The target is a density of 7.928 g/cm³ (within 0.020 g/cm³) for LaTaO4 (Pbca). Calculations with PBEsol in the unnamed code locate the required biaxial strain in the (001) plane. We considered exclusively the values -2.4, -1.2, 0, +1.2 and +2.4 %.

A first calculation at 0 % returns 7.775 g/cm³. Physical reasoning sets the next step: stretching a crystal usually lowers its density. As the value is too low, the search continues at -2.4 % and obtains 7.936 g/cm³. This value is within the tolerance, and the search stops here after two runs.